# Search over biaxial strain in the (10-10) plane for a specified band gap of K5AuAs2 (P6_3/mmc)

At what biaxial strain in the (10-10) plane does K5AuAs2 (P6_3/mmc) have a band gap of 0.405 eV, within 0.006 eV? This is determined by calculation, using PBEsol in GPAW. The settings that can be calculated are -0.8, 0, +0.8 and +1.6 %. Values in between cannot be run.

A first calculation at -0.8 % yields 0.422 eV. Because the first setting was at the edge of the range and its value was too high, the remaining settings all lie in one direction. 0 % follows and returns 0.393 eV. No available setting is acceptable. The results for -0.8 % and 0 %, adjacent in the range, lie either side of the target of 0.405 eV but both outside tolerance. 0 % gives the nearer value, 0.393 eV, and linear interpolation suggests about -0.33 %.